Sought among 10 crystals that contain cobalt: a degree of spin polarisation near the Fermi level of 47 %, within 2 %. Candidates are calculated one at a time with revPBE in VASP 6.6.1. Structures were relaxed beforehand with PBE. The candidates with their known mean atomic mass:

| candidate | mean atomic mass (u) |
|---|---|
| MnCoB (Fmmm) | 42 |
| FeCoB (Fmmm) | 42 |
| CoNiB (Fmmm) | 43 |
| Al4CoNi2Pt (I4/mmm) | 60 |
| Fe2CoCu (Pmmm) | 59 |
| CoRuB (Fmmm) | 57 |
| Co3Rh (Cmmm) | 70 |
| CoPdB (Fmmm) | 59 |
| MnCoPd2 (Pmmm) | 82 |
| Co3Rh (P-6m2) | 70 |

The search is guided by earlier results for crystals that contain cobalt: where the mean atomic mass is higher, the degree of spin polarisation near the Fermi level is mostly higher as well. Candidate 1 is CoNiB, with a degree of spin polarisation near the Fermi level of 27 %. Since the target is undershot, the next candidate is CoRuB, whose mean atomic mass is higher at 57 u, and it returns 26 %. For CoRuB the value went the wrong way, so mean atomic mass is not the only factor. Continuing. Since the result falls short, the next pick has a higher mean atomic mass: Co3Rh (P-6m2) at 70 u, yielding 47 %. Match found after three runs: this crystal meets 47 % within tolerance.